Question: which of these 13 crystals that contain rhodium reaches a Sommerfeld coefficient of 5.345 mJ/(K²·mol of atoms), within 0.200 mJ/(K²·mol of atoms)? I answer it by calculating candidates one by one with PBEsol+DMFT in w2dynamics 1.1.5 on the bands of Quantum ESPRESSO 7.5. I took the crystal structures from earlier relaxations with r2SCAN. The DMFT results are for the paramagnetic state at 600 K. The table below shows the maximum instantaneous d-shell moment for every candidate, taken from earlier calculations.

| candidate | max. instantaneous moment of a d shell (μB) |
|---|---|
| AuRh3 (Cmmm) | 1.32 |
| Rh2W (Cmcm) | 1.27 |
| TaRh (P4/mmm) | 1.25 |
| ScRhGe (P-62m) | 1.20 |
| Ni2Rh7 (P-31m) | 1.31 |
| Al3Rh2 (P-3m1) | 1.10 |
| PdRhO2 (R-3m) | 1.03 |
| AlGaRh2 (Heusler) | 1.14 |
| AlRh (CsCl type) | 1.12 |
| PtRh3 (Cu3Au type) | 1.32 |
| Li2GaRh (F-43m) | 1.09 |
| RhIrMo6 (Pm-3) | 1.77 |
| Pt3Rh (Cmmm) | 1.30 |

In earlier results for crystals that contain rhodium, the Sommerfeld coefficient is mostly larger when the maximum instantaneous d-shell moment is larger. This tells me which candidate to try.

I begin with Li2GaRh and get a Sommerfeld coefficient of 0.784 mJ/(K²·mol of atoms). The result is below the target. Next I try AuRh3, whose maximum instantaneous d-shell moment is larger (1.32 μB), and obtain 5.445 mJ/(K²·mol of atoms). This crystal meets the requirement, and the search ends.